**Finding the right share of Si replaced by Sn for a chosen lattice parameter c in Ti3TaSi4 (Pmmm)**

We look for the share of Si replaced by Sn that gives Ti3TaSi4 (Pmmm) a lattice parameter c of 7.6515 Å, within 0.0200 Å. Each run is a PBEsol calculation in VASP. Runs were possible at a fixed set of settings only. These were 0, 6.25, 12.5 and 25 %.

The first run is at 6.25 %. It gives 7.5893 Å. This falls short of the target. A single run cannot show the trend, so we test 12.5 %. It gives 7.5922 Å. Right direction, too small a step. At 25 %, further on, the result is 7.6912 Å. The best the search can offer is 25 %, with 7.6912 Å. It is not within the tolerance. The target of 7.6515 Å lies between the results for the neighbouring settings 12.5 % and 25 %. On a straight line between those results, it would be reached at about 20.0 %.